At which biaxial strain in the (001) plane does AlSb (zinc blende) have a bulk modulus of 50.3 GPa, to within 0.5 GPa? We address this with PBEsol calculations in Quantum ESPRESSO 7.5. Runs were possible only at the settings 0, +1.5, +3 and +4.5 %.

At 0 %, the calculation yields 53.7 GPa. Since the first setting lies at one end of the range, a result that is too high leaves only one side open. The search moves to +3 %. This run gives 47.0 GPa.

By a linear estimate, the target lies at roughly +1.5 %. The run is made at +1.5 %, the nearest available setting. It returns 50.2 GPa. The result is within the tolerance. No further runs are needed.